The question here is at which thickness of a film with (110) faces the minimum direct gap of HgTe (zinc blende) reaches 1.208 eV, within 0.050 eV. Calculations with LDA in FLEUR answer it. For the crystal structures, a relaxation with another method, PBE, was done first. Since the calculations can only be done at 4.7, 7.1, 9.4 and 11.8 Å, the question really comes down to which of these settings gets closest.

Starting at 7.1 Å, the value is 0.607 eV. Since the result falls short and one run says nothing about the direction, the next step is simply a test at 11.8 Å. That gives 0.251 eV. This took the result further from the target. The next run is therefore on the other side, at 4.7 Å, giving 1.173 eV. This is close enough to the target of 1.208 eV, and the search ends after three runs.